Which of 9 crystals of space group R3m has a minimum direct gap of 2.957 eV, within 0.090 eV? I calculate the minimum direct gap with r2SCAN in the unnamed plane-wave code, one candidate at a time.

For each candidate, the mean nearest-neighbour distance from earlier calculations is:

| candidate | mean nearest-neighbour distance (Å) |
|---|---|
| Al5Sb3P2 | 2.49 |
| K2Li2AsBr | 2.89 |
| Mg2Zn3SeS4 | 2.37 |
| CdPb3Te2Se2 | 3.07 |
| MgZn4SeS4 | 2.35 |
| MgGa2O4 | 1.93 |
| Al2Ga2InSb5 | 2.68 |
| ZrTiSn2O6 | 2.00 |
| Tl3AsSe3 | 2.73 |

The choice follows what earlier results show for crystals of space group R3m, namely that the minimum direct gap tends to fall as the mean nearest-neighbour distance rises.

I start with MgZn4SeS4, which gives 2.221 eV. Since this falls short, the next candidate should have a smaller mean nearest-neighbour distance. I choose ZrTiSn2O6, at 2.00 Å, and get 2.515 eV. The result is below the target. Next is MgGa2O4, with a smaller mean nearest-neighbour distance of 1.93 Å, which gives 3.310 eV. I did not find a suitable crystal. Based on the results and the guiding rule, the target of 2.957 eV calls for a mean nearest-neighbour distance between 1.93 Å and 2.00 Å, and the candidates not yet computed all lie outside that range. Over three runs, the closest result was for MgGa2O4, with 3.310 eV.